### Searching films with (100) faces that contain oxygen for a given electron affinity

This section searches 12 films with (100) faces that contain oxygen for an electron affinity of 3.9 eV, with a tolerance of 0.1 eV. We compute the electron affinity of one candidate after another with PBE in Quantum ESPRESSO. The starting point is the mean nearest-neighbour distance of each candidate, which earlier calculations supply as follows.

| candidate | crystal structure | film | mean nearest-neighbour distance (Å) |
|---|---|---|---|
| GaInO3(100) | C2/m | 6.5 Å | 1.9349 |
| AlInO3(100) | C2/m | 12.8 Å | 1.8622 |
| LaAlO3(100) | I4/mcm | 10.8 Å | 1.9893 |
| TaSi2BiO8(100) | I-4m2 | 6.9 Å | 1.7310 |
| K4I2O(100) | I4/mmm | 5.4 Å | 2.8431 |
| MgZnO2(100) | Pmn2_1 | 5.0 Å | 1.9203 |
| ScInO3(100) | C2/m | 5.8 Å | 2.0791 |
| SiO2(100) | P4_12_12 | 10.2 Å | 1.5864 |
| ZrO2(100) | Pca2_1 | 8.0 Å | 2.0171 |
| Bi2SeO2(100) | I4/mmm | 3.9 Å | 2.2893 |
| AlIn2Cu3O6(100) | C2/m | 21.4 Å | 1.9022 |
| HfO2(100) | rutile | 12.1 Å | 2.0373 |

The choice of the next candidate follows a trend seen in earlier results for films with (100) faces that contain oxygen: a larger mean nearest-neighbour distance mostly comes with a smaller electron affinity.

We begin with AlInO3(100), which gives 4.2 eV. Since the result exceeds the target, the next candidate has a larger mean nearest-neighbour distance. We take GaInO3(100) (1.9349 Å) and find 4.9 eV. Contrary to the rule of thumb, GaInO3(100) takes us further from the target. The mean nearest-neighbour distance alone does not decide the outcome, and the search goes on. Since the result exceeds the target, the next candidate has a larger mean nearest-neighbour distance. We take Bi2SeO2(100) (2.2893 Å) and find 3.5 eV. Drawing a straight line through the two latest results, we expect the target at a mean nearest-neighbour distance of roughly 2.1880 Å. ScInO3(100), with 2.0791 Å, lies nearest among the rest. It yields 3.9 eV. The result meets the target of 3.9 eV, so this crystal is the one sought.